Finding the biaxial strain in the (0001) plane that gives YSc3InN5 (R3m) a target minimum direct gap

For YSc3InN5 (R3m), I searched for the biaxial strain in the (0001) plane that brings the minimum direct gap to 1.31 eV ± 0.01 eV. All runs used WC in SIESTA 5.4.2. I took the structures from an earlier relaxation at the PBEsol level. I can only run calculations at the following settings: 0, +1.2, +2.4 and +3.6 %.

The first run, at 0 %, gave 1.23 eV.

Because the first result was too low at the extreme setting, only one side of the range is left to search. I took +1.2 % next and obtained 1.31 eV. The result lies within the tolerance of the target, so no further runs are needed.